Choosing from crystals that contain ruthenium on the basis of density

Among 10 crystals that contain ruthenium, one is sought whose density lies within 0.40 g/cm³ of 7.25 g/cm³. The density is obtained candidate by candidate from vdW-DF3-opt1 calculations in Quantum ESPRESSO.

The mean atomic mass of each candidate is already known and is listed below.

| candidate | structure | mean atomic mass (u) |
|---|---|---|
| Al2CuRu3 | P4/mmm | 70.1 |
| RuW | Pmma | 142.5 |
| NiPd2RuSi4 | Pm | 60.6 |
| Ru2SiGe | P2_1 | 75.7 |
| Al3GaRu2 | C2 | 58.8 |
| ZrAl2Ru | F-43m | 61.6 |
| PdRuO2 | R-3m | 59.9 |
| HfAl2Ru | F-43m | 83.4 |
| PtRu | P4/mmm | 148.1 |
| TiAl2Ru | F-43m | 50.7 |

Earlier results for crystals that contain ruthenium show that those with a higher mean atomic mass mostly have a higher density. This guides the choice of candidate. Starting with Ru2SiGe, one obtains 9.19 g/cm³. With the result above the target, Al3GaRu2 follows, having a mean atomic mass of 58.8 u, which is lower. Its result is 7.02 g/cm³. That result is within the tolerance, and this crystal is therefore the one sought.